**Share of Sb replaced by As and the density of AlGa2Sb3 (Cm)**

This section asks one question. What share of Sb replaced by As gives AlGa2Sb3 (Cm) a density of 4.916 g/cm³, within 0.020 g/cm³? Runs with PET-OMAD-S in UPET settle it. Only the settings 0, 33.3, 66.7, 83.3 and 100 % are available for runs.

The first run, at 0 %, gives 5.123 g/cm³.

The search started from an extreme setting. That run gave a value that was too high. All remaining settings therefore lie on one side. The next choice was 33.3 %, which gave 5.045 g/cm³.

A linear estimate from the last two runs points to about 88 %. We run the closest setting, 83.3 %, and get 4.837 g/cm³.

The last two runs suggest, on a straight line, about 64 %. So the next run is at 66.7 %, the nearest setting. It gives 4.923 g/cm³.

This is close enough to the target of 4.916 g/cm³. The search stops here.

The runs are collected below in the order in which they were done.

| share replaced (%) | density (g/cm³) |
|---|---|
| 0 | 5.123 |
| 33.3 | 5.045 |
| 83.3 | 4.837 |
| 66.7 | 4.923 |